Search over 9 sheets that contain platinum for a band gap of 1.372 eV, within 0.060 eV. Method: PBEsol. Program: the unnamed code. One candidate per run. Earlier calculations give the mean nearest-neighbour distance of each candidate:

| candidate | mean nearest-neighbour distance (Å) |
|---|---|
| PdPtCl4 | 2.29 |
| PtS2 | 2.38 |
| ZrPtTeSe3 | 2.57 |
| PdPtBr2Cl2 | 2.33 |
| PtSe2 | 2.50 |
| PtSnSe2S2 | 2.46 |
| ZrPtSnSe6 | 2.56 |
| TiPtTeS3 | 2.39 |
| Pt2TeSe | 2.58 |

For sheets that contain platinum, earlier results indicate that the band gap is mostly smaller where the mean nearest-neighbour distance is larger. The search uses this to decide which candidate to try. TiPtTeS3 is calculated first. It gives 0.000 eV. That is too low. So the next candidate has a smaller mean nearest-neighbour distance: PdPtCl4, with 2.29 Å. It gives 1.336 eV. PdPtCl4 meets the target with 1.336 eV. The search took two runs.